This search covers 9 crystals that contain oxygen. We seek a maximum zone-centre phonon frequency without LO shift of 619.42 cm⁻¹ within 10.00 cm⁻¹. Each candidate is calculated in turn with MACE-MPA-0 in MACE.

For each candidate, the mean nearest-neighbour distance is known from earlier calculations. The values are as follows.

| candidate | structure | mean nearest-neighbour distance (Å) |
|---|---|---|
| B2AsPO8 | I-4 | 1.50 |
| LaSbO3 | P2_1/m | 2.12 |
| Y2Ti4O9 | R3 | 2.04 |
| ZnAl2SnO6 | P-6m2 | 1.97 |
| SnSiO4 | I-4m2 | 1.85 |
| NbV2O6 | P-3m1 | 2.05 |
| MnCdO2 | R-3m | 2.30 |
| SrSn2PbO6 | Fm-3m | 2.23 |
| TiNb3O8 | P-43m | 2.00 |

Earlier results for crystals that contain oxygen show that a larger mean nearest-neighbour distance mostly goes with a lower maximum zone-centre phonon frequency without LO shift. This guides the choice. A first calculation, for NbV2O6, gives 561.95 cm⁻¹. Since the value is too low, we try ZnAl2SnO6. Its mean nearest-neighbour distance of 1.97 Å is smaller. The result is 803.72 cm⁻¹. A straight line gives about 2.03 Å for the mean nearest-neighbour distance. Among the remaining crystals, Y2Ti4O9 (2.04 Å) is nearest. The result is 465.58 cm⁻¹. The last two results suggest, by a linear estimate, a mean nearest-neighbour distance of about 2.01 Å. TiNb3O8 is closest among those left, at 2.00 Å. It yields 615.65 cm⁻¹. This crystal is the one sought, and the search stops.